One of 9 crystals that contain tungsten is to be identified whose shear modulus comes to 55 GPa, within 6 GPa. The candidates are calculated in turn with r2SCAN in the unnamed code.

The formation energy of each candidate is known from earlier calculations and is listed in the following table.

| candidate | structure | formation energy (eV/atom) |
|---|---|---|
| VWN2 | P-6m2 | -0.83 |
| TiAlCuW | F-43m | 0.08 |
| WMo3O12 | Im-3m | -2.03 |
| AlIr2W | P4/mmm | -0.66 |
| Ta2WN3 | R32 | -0.95 |
| Nb3AgPtW3 | Pmmm | 0.11 |
| Al5CuWMo | P4/mmm | -0.24 |
| HfWN | P3m1 | -0.72 |
| Nb3W5 | Im-3m | -0.05 |

In earlier results for crystals that contain tungsten, the formation energy and the shear modulus mostly move in opposite directions, a higher formation energy corresponding to a lower shear modulus. This trend directs the search.

1. Al5CuWMo is calculated first and gives 115 GPa.
2. This is too high, so a crystal with a higher formation energy is taken next: Nb3AgPtW3, with a formation energy of 0.11 eV/atom. It gives 58 GPa.

The crystal thus meets the target of 55 GPa, and no further candidate is examined.